The goal is a crystal with a formation energy of -2.8826 eV/atom, within 0.1000 eV/atom. The candidates are 14 crystals of three elements. We compute them one after another with LDA in SIESTA. Known values of the mean nearest-neighbour distance, from earlier calculations, are listed for each candidate in the table.

| candidate | structure | mean nearest-neighbour distance (Å) |
|---|---|---|
| Ta3NbO10 | Pm | 1.917 |
| Al2CS | I-42d | 2.050 |
| Cu4ICl3 | P-43m | 2.321 |
| AlBiO3 | R3m | 1.954 |
| TaNbO5 | I4mm | 1.893 |
| InAgSe2 | I4_1/amd | 2.767 |
| Ta3CN2 | R32 | 2.208 |
| ZrInN2 | P4/mmm | 2.291 |
| Sc2CN | R-3m | 2.241 |
| LiZnF3 | Pnma | 1.922 |
| Zr3GeO8 | Amm2 | 1.969 |
| YGaN2 | Cm | 2.026 |
| Hf2V2N3 | R3m | 2.088 |
| TaAlO4 | C2/m | 1.852 |

Earlier results for crystals of three elements show that a larger mean nearest-neighbour distance mostly goes with a higher formation energy. This trend guides the choice of candidates. TaAlO4 is calculated first. The result is -3.3533 eV/atom. The result is too low. We therefore pick a crystal with a larger mean nearest-neighbour distance: AlBiO3, at 1.954 Å. It gives -2.4775 eV/atom. Fitting a straight line to the last two results gives a mean nearest-neighbour distance of about 1.907 Å. Of the candidates left, Ta3NbO10 lies closest with 1.917 Å. The calculation returns -3.2032 eV/atom. The result undershoots. A larger mean nearest-neighbour distance should help, so we take LiZnF3 (1.922 Å). It returns -2.8182 eV/atom. With this result inside the tolerance, the search identifies this crystal and stops.